Using GFN1-xTB in tblite 0.8.0, I searched for the strain along [010] under uniaxial stress at which the calculated transverse strain of Ti6CN5 (P2/m) equals -0.4 % to within 0.1 %. Calculations can be carried out only at the following settings: -3, -1.5, +1.5 and +3 %.

The first run, at +3 %, gave -0.9 %.

It is known that a crystal that is stretched in one direction usually shrinks across it. As my value so far was too low, I moved to -1.5 %, where the calculation gave 0.5 %.

The last two runs, joined by a straight line, point to about +1.4 %. At +1.5 %, the closest available setting, I obtained -0.4 %.

This lies within the tolerance around the target of -0.4 %, so I ended the search after three runs.